At which strain along [001] under uniaxial stress does the mean nearest-neighbour distance of LiMgAs (half-Heusler) come to 2.6967 Å, within 0.0005 Å? To answer this, SevenNet-l3i5 calculations are run in SevenNet at several settings. Runs are available only at the following settings: -0.75, 0, +0.75 and +1.5 %.

The starting point is 0 %, and the result there is 2.6900 Å.

A result that is too low can be corrected with a known relation, namely that stretching a crystal usually moves its atoms apart. Following it, the search continues at +0.75 %, which gives 2.6932 Å.

The last two results define a straight line that reaches the target at about +1.57 %. Since the closest setting available is +1.5 %, the next run uses it and gives 2.6966 Å.

This value matches 2.6967 Å within the tolerance, which ends the search.